Tuning the strain normal to the plane of Ba2HfTiO6 (Pmm2) by biaxial strain in the (001) plane

For Ba2HfTiO6 (Pmm2), the biaxial strain in the (001) plane is sought that gives a strain normal to the plane of -0.3 % to within 0.1 %. Each setting is evaluated with PBEsol in VASP. Runs can be carried out at -1, -0.5, +0.5 and +1 %, and at no other settings.

A first calculation is made at +1 % and gives -0.7 %.
Given that a crystal that is stretched in a plane usually gets thinner across it, and that the present value is too low, the setting -0.5 % follows. Its result is 0.4 %.
From a straight line through the latest two points, the target is expected at about +0.45 %. The next run therefore uses +0.5 %, the closest available setting, and yields -0.3 %.
The result is close enough to the target value of -0.3 %, so the search ends after three runs.

A complete record of the runs, in the order they were made, is given below.

| strain (%) | normal strain (%) |
|---|---|
| 1 | -0.7 |
| -0.5 | 0.4 |
| 0.5 | -0.3 |